### Searching among crystals that contain oxygen for a given Young's modulus

Candidates from a set of 12 crystals that contain oxygen are calculated in turn, with MACE-MPA-0 in MACE, until one has a Young's modulus within 5.0 GPa of 58.6 GPa. Earlier calculations give the formation energy for every candidate. The values are as follows.

\begin{tabular}{lrr}
\hline
candidate & structure & formation energy (eV/atom) \\
\hline
Hf2TiNbO8 & P-1 & -3.289 \\
MgTiO3 & R-3 & -3.116 \\
LiAl4Ag3O8 & C2 & -2.219 \\
NaAgGeO3 & Pmm2 & -1.349 \\
AlB5O & C2/m & -0.548 \\
KLaZrTiO6 & P2/m & -3.199 \\
Ca2GeO4 & Pbam & -2.596 \\
ZrTaNbO6 & P3m1 & -2.820 \\
Ba2RuBiO6 & Fm-3m & -1.947 \\
TaNbO4 & Pmmm & -2.681 \\
SiO2 & I4\_1/amd & -2.716 \\
YNbO4 & P2\_1 & -3.168 \\
\hline
\end{tabular}

Previous results for crystals that contain oxygen relate the two properties. Those with a higher formation energy mostly have a lower Young's modulus, and this directs the choice. For the first candidate, YNbO4, the calculated Young's modulus is 163.0 GPa. The result exceeds the target. The next candidate should have a higher formation energy, and Ba2RuBiO6, at -1.947 eV/atom, is chosen. It yields 126.7 GPa. Since the value is too high, the search moves to a higher formation energy. NaAgGeO3, with -1.349 eV/atom, gives 58.2 GPa. The target was 58.6 GPa. This crystal meets it within the tolerance, so the search stops here.